At which biaxial strain in the (0001) plane does the band gap of W4Se7S (P3m1) come to 1.047 eV, within a tolerance of 0.007 eV? This is established through calculations with HSE06@PBE using GPAW. Prior to these calculations, the structures were relaxed with PBE+D3(BJ). The set of permitted settings comprises -2, -1, 0, +1 and +2 % and nothing beyond these.

The starting point is +1 %, which gives 1.148 eV.

This value is too high, and a single run does not indicate in which direction to proceed. A second run is therefore made at 0 %, giving 1.151 eV.

The previous step moved away from the target, so the search turns to +2 %, on the opposite side. This yields 1.051 eV.

The value falls within the accepted tolerance, which brings the search to an end after three runs.